Sought is a crystal among 15 crystals of 5 elements whose volume per atom lies within 0.9 Å³ of 33.1 Å³. Calculations use PBE in VASP, one candidate after another.

For all candidates, the mean atomic mass is given below:

| candidate | structure | mean atomic mass (u) |
|---|---|---|
| ScBiSb2Te4Se2 | Pm | 116.6 |
| Ba4Nb2AlFeO12 | Amm2 | 50.5 |
| Zn2BeCdTe2Se2 | Cmm2 | 83.2 |
| Ba2Mg3ZrHfCo2 | Pm | 81.7 |
| ZrHfNb2MoN5 | Imm2 | 62.2 |
| LiTaAlBiO6 | P4mm | 52.0 |
| Ge8Sn4Te8Se3S | P3m1 | 97.7 |
| Al2GaIn3AsP5 | Cm | 58.2 |
| Mg4HfSi2SnN8 | P1 | 35.2 |
| AlGa2In2SbAs4 | Cm | 81.8 |
| CsRbSnBrCl5 | Imm2 | 66.0 |
| V3MnFe4Co4Si4 | P-43m | 48.7 |
| Al2Ga4SbPN4 | Cm | 45.1 |
| BaCaYSbO6 | F-43m | 48.4 |
| BaSrMgTeO6 | F-43m | 47.3 |

For crystals of 5 elements, earlier results suggest that a higher mean atomic mass mostly comes with a larger volume per atom. The candidates are picked with this in mind.

Candidate one, Al2GaIn3AsP5, has a volume per atom of 23.9 Å³.

The result lies below the target, so Zn2BeCdTe2Se2, whose mean atomic mass is higher at 83.2 u, is tried. It gives 26.2 Å³.

That is too low, so a crystal with a higher mean atomic mass comes next: Ge8Sn4Te8Se3S, with a mean atomic mass of 97.7 u. It gives 28.2 Å³.

Since the value is too low, the search moves to a higher mean atomic mass. The choice is ScBiSb2Te4Se2 (116.6 u), which gives 33.4 Å³.

Since this result meets the target within the tolerance, this crystal is the answer.